We seek the share of Na replaced by K that brings the mean nearest-neighbour distance of Na3SbS4 (I-43m) to 2.66 Å. The tolerance is 0.01 Å. Calculations use r2SCAN in the unnamed code. Calculations are available only at 0, 33.3, 66.7 and 100 %.

Run one uses 33.3 % and gives 2.60 Å.

This falls short of the target. A single run gives no direction. At 0 %, the result is 2.57 Å.

The last two runs suggest, by a straight line, about 100 %. The closest setting we can use is 100 %. It yields 2.66 Å.

The tolerance is met, and the search ends here.

The table below lists all runs in the order in which they were made.

| share replaced (%) | mean nearest-neighbour distance (Å) |
|---|---|
| 33.3 | 2.60 |
| 0 | 2.57 |
| 100 | 2.66 |